# Screening of crystals that contain molybdenum for a target density of states near the Fermi level

Calculations with MS2 in GPAW 26.7.0 were performed for one candidate at a time, to identify which of 10 crystals that contain molybdenum has a density of states near the Fermi level of 1.8 states/eV per atom within 0.1 states/eV per atom.

The candidates and their mean nearest-neighbour distances, as obtained in earlier calculations, are as follows.

```json
[
  {"candidate": "TiMo", "structure": "CsCl type", "mean nearest-neighbour distance (Å)": 2.7276},
  {"candidate": "HfMo", "structure": "CsCl type", "mean nearest-neighbour distance (Å)": 2.8487},
  {"candidate": "Mo3Si", "structure": "Fm-3m", "mean nearest-neighbour distance (Å)": 2.6668},
  {"candidate": "NbMo", "structure": "CsCl type", "mean nearest-neighbour distance (Å)": 2.7767},
  {"candidate": "WMo2", "structure": "I4/mmm", "mean nearest-neighbour distance (Å)": 2.7219},
  {"candidate": "MoP", "structure": "WC type", "mean nearest-neighbour distance (Å)": 2.4522},
  {"candidate": "MoSi2", "structure": "I4/mmm", "mean nearest-neighbour distance (Å)": 2.5949},
  {"candidate": "MoP", "structure": "NiAs type", "mean nearest-neighbour distance (Å)": 2.4562},
  {"candidate": "WMo", "structure": "CsCl type", "mean nearest-neighbour distance (Å)": 2.7225},
  {"candidate": "MoN", "structure": "WC type", "mean nearest-neighbour distance (Å)": 2.1738}
]
```

The choice of candidates relied on earlier results for crystals that contain molybdenum, in which the density of states near the Fermi level is mostly higher where the mean nearest-neighbour distance is larger. The first candidate is Mo3Si, with a density of states near the Fermi level of 0.7 states/eV per atom. To raise the result, a candidate with a larger mean nearest-neighbour distance was selected: NbMo, with 2.7767 Å. It gives 0.6 states/eV per atom. NbMo moved the result away from the target. The mean nearest-neighbour distance thus does not fully govern the outcome, and the search was continued. Since the value falls short of the target, HfMo was taken next because of its larger mean nearest-neighbour distance of 2.8487 Å. The result is 1.8 states/eV per atom. This crystal meets the criterion, and the search stops here.